## Finding the biaxial strain in the (001) plane that gives PdPtIr2Si4 (Pm) a chosen mean nearest-neighbour distance

Calculations with PBEsol in GPAW are used to find the biaxial strain in the (001) plane at which the mean nearest-neighbour distance of PdPtIr2Si4 (Pm) comes to 2.4145 Å, within 0.0006 Å. For this question the available settings are -1.6, -0.8, 0, +0.8 and +1.6 %. No other values can be computed.

The result of the first run, at 0 %, is 2.4090 Å. It is known that stretching a crystal usually moves its atoms apart. As the value obtained so far is too low, the search moves to +0.8 %, and the result there is 2.4118 Å.

A linear estimate from the last two results places the target near +1.57 %, so the next run is at +1.6 %, the closest setting. It gives 2.4144 Å. This is close enough to the target to fall within the tolerance, and the search finishes with three runs.